Setting the mean nearest-neighbour distance of ZnSe (zinc blende) through the strain along [001] under uniaxial stress

Calculations with PET-OMat-S in UPET are used to find the strain along [001] under uniaxial stress that brings the mean nearest-neighbour distance of ZnSe (zinc blende) to 2.4812 Å, within 0.0005 Å. Calculations are available only at the following settings: -2, -1, 0, +1 and +2 %.

The search begins at 0 %, with a result of 2.4853 Å.

The result is too high, and because stretching a crystal usually moves its atoms apart, the next setting is -2 %. It yields 2.4811 Å. The result meets the target of 2.4812 Å within the tolerance, so no further run is needed. The search took two runs.